Which of the crystals that contain magnesium has the wanted band gap

We search 13 crystals that contain magnesium for a band gap of 1.4 eV, within 0.1 eV. Candidates are calculated one by one with r2SCAN in the unnamed code. The geometries come from an earlier relaxation with PBE. We already have the mean atomic mass for all candidates. The table lists it.

| candidate | mean atomic mass (u) |
|---|---|
| MgHgS2 (Cm) | 72.3 |
| CsYMg8 (C2/m) | 41.6 |
| MgZn5O6 (P3m1) | 37.3 |
| MgZn3O4 (Cm) | 35.6 |
| Mg3Al2Pd3 (Pmm2) | 55.8 |
| MgCu6O4 (P6_3mc) | 42.7 |
| MgZnSnO4 (Pmc2_1) | 38.9 |
| Mg3TeS2 (P3m1) | 44.1 |
| MgMnRh4O8 (F-43m) | 44.2 |
| Li6MgO4 (P6_3mc) | 11.8 |
| MgZnAl3InO8 (Cm) | 29.5 |
| MgCu2SiS4 (P-3m1) | 38.5 |
| MgZnO2 (Pmn2_1) | 30.4 |

A guide for crystals that contain magnesium: when the mean atomic mass is higher, the band gap is mostly smaller. Earlier results show this.

We start with MgMnRh4O8, which gives 1.2 eV.

The value is too low. Next comes MgCu6O4, whose mean atomic mass is lower, at 42.7 u. It gives 0.0 eV.

MgCu6O4 breaks the rule, since its result moved away from the target. The mean atomic mass alone does not decide. We continue. Since the value is too low, the next candidate has a lower mean atomic mass. That is MgZnAl3InO8, with 29.5 u. Its result is 3.2 eV.

Assuming a straight line through the last two results, the target lies at a mean atomic mass of about 36.9 u. We pick MgZn5O6, whose mean atomic mass of 37.3 u is closest, and get 1.4 eV.

The target was 1.4 eV, and this crystal meets it. We stop after four runs.